The task is to find, among 9 crystals of space group Pm, a crystal with a mean nearest-neighbour distance of 2.76 Å to within 0.02 Å. Each candidate is calculated in turn with PET-MAD-S 1.6+D3(BJ) in UPET 0.3.1.

The mean atomic mass is already known for every candidate and is listed in the table below.

```
candidate,mean atomic mass (u)
W2SeS3,90.47
Ga4AsP3,55.84
Bi2Sb2Se3S3,99.46
Al4AsP3,34.47
Ga2In2TeSe3,91.70
In4AsP3,78.39
La2BrCl5,66.87
Hf2Si3GeN8,44.71
BaSr7Zn4S12,58.20
```

The choice of candidates was guided by earlier results for crystals of space group Pm, in which a higher mean atomic mass mostly came with a larger mean nearest-neighbour distance.

The first candidate is W2SeS3, whose mean nearest-neighbour distance comes out as 2.42 Å. Since the result lies below the target, we turn to a crystal with a higher mean atomic mass, namely Bi2Sb2Se3S3 (99.46 u), which yields 2.77 Å. Its value matches the target of 2.76 Å within the tolerance, so this crystal is the one the search was looking for.